Finding the biaxial strain in the (010) plane that gives LuVIn (Fmm2) its wanted strain normal to the plane

At which biaxial strain in the (010) plane does the strain normal to the plane of LuVIn (Fmm2) reach 0.4 %, within 0.1 %? Calculations with PBEsol in the unnamed code answer this. The available runs use -1.5, -0.75, +0.75 and +1.5 %, and nothing lies in between.

The search begins at -1.5 %, which gives 0.9 %.

At this point the value is too high. The next run uses -0.75 %, because a crystal that is stretched in a plane usually gets thinner across it, and it gives 0.4 %. That is close enough to the target of 0.4 %, and the search ends here.